This section seeks the thickness of a film with (110) faces at which SrS (rock salt) attains an ionisation energy of 4.271 eV, to within 0.003 eV, using r2SCAN as implemented in GPAW. Calculations are available only at 4.2, 8.5, 12.7 and 16.9 Å, so the answer can be given only in terms of these settings.

The first run, at 12.7 Å, gives 4.279 eV. With the value too high and only one point available, it is unclear which way the setting should move, so a further run is made at 16.9 Å, where the result is 4.271 eV. No further calculation is required, as this result already lies within the tolerance.